I looked for the biaxial strain in the (10-10) plane that brings the band gap of AlN (P6_3/mmc) to 3.336 eV, within 0.020 eV, using PBE in VASP 6.6.1. Only -1.5, -0.75, 0, +0.75 and +1.5 % are available as settings for the runs, so intermediate values can't be checked directly.

First run: 0 %, giving 3.269 eV. Too low. With only one point it isn't clear which way to move, so I tried −0.75 % next and got 3.350 eV. That sits within the tolerance of the target, so no further runs are needed. Total: two runs.